Here I try to find, out of 10 films that contain chlorine, one whose surface energy is 0.241 J/m² within 0.020 J/m². Each candidate is calculated separately with LDA in VASP.

The mean nearest-neighbour distance of each candidate is known from earlier calculations and is listed below.

| candidate | crystal structure | film | mean nearest-neighbour distance (Å) |
|---|---|---|---|
| Os2P2NCl(010) | Pc | 5.6 Å | 2.01 |
| LaCl3(0001) | P6_3/m | 10.8 Å | 2.79 |
| CaMoS2Cl(100) | I-4m2 | 5.7 Å | 2.40 |
| PrClO(100) | P4/nmm | 3.9 Å | 2.42 |
| YClO(101) | P4/nmm | 13.2 Å | 2.39 |
| Li3ICl2(100) | I4/mmm | 3.9 Å | 2.40 |
| CsICl2(11-20) | R-3m | 6.0 Å | 2.76 |
| CsCl(110) | CsCl type | 8.4 Å | 3.41 |
| Li5Br2Cl3(11-20) | R-3m | 5.4 Å | 2.46 |
| Cs2ICl(10-10) | R-3m | 10.1 Å | 3.35 |

For films that contain chlorine, a larger mean nearest-neighbour distance has mostly gone with a lower surface energy in earlier results, and this guided my choice.

My first calculation is for CaMoS2Cl(100) and gives 0.701 J/m².

That is too high, so I take a crystal with a larger mean nearest-neighbour distance next: LaCl3(0001), with 2.79 Å. It gives 0.525 J/m².

Too high, so next comes Cs2ICl(10-10) with a larger mean nearest-neighbour distance of 3.35 Å, giving 0.297 J/m².

The result is too high. I move to a larger mean nearest-neighbour distance and try CsCl(110) (3.41 Å), which gives 0.240 J/m².

It matches the target of 0.241 J/m², so the search ends with this crystal.